Which of the crystals that contain nitrogen has the wanted basal-plane lattice thermal conductivity at 300 K

Among 9 crystals that contain nitrogen, find one with a basal-plane lattice thermal conductivity at 300 K of 715 W/(m K) to within 6 W/(m K). Each candidate needs its own PBEsol calculation in Quantum ESPRESSO. From earlier calculations we have the transverse speed of sound of all candidates. The table lists them.

```
candidate  structure  transverse speed of sound (km/s)
BN          wurtzite                            10.539
CdGeN2          R-3m                             3.200
ScAl2N3        I-4m2                             4.562
Zr2SN2         P-3m1                             3.865
GaAlN2           R3m                             4.848
Mg3BN3        P4/mmm                             4.262
B2PN            P3m1                             7.781
ScInN2      I4_1/amd                             4.171
GaBPN           P3m1                             5.177
```

In crystals that contain nitrogen, transverse speed of sound and basal-plane lattice thermal conductivity at 300 K mostly move together. Those with a higher transverse speed of sound tend to have a higher basal-plane lattice thermal conductivity at 300 K. We choose with this in mind.

Start with ScInN2. The calculated basal-plane lattice thermal conductivity at 300 K is 12 W/(m K). This is below the target. Next comes BN, whose transverse speed of sound is higher: 10.539 km/s. It gives 716 W/(m K). This is the crystal we were looking for.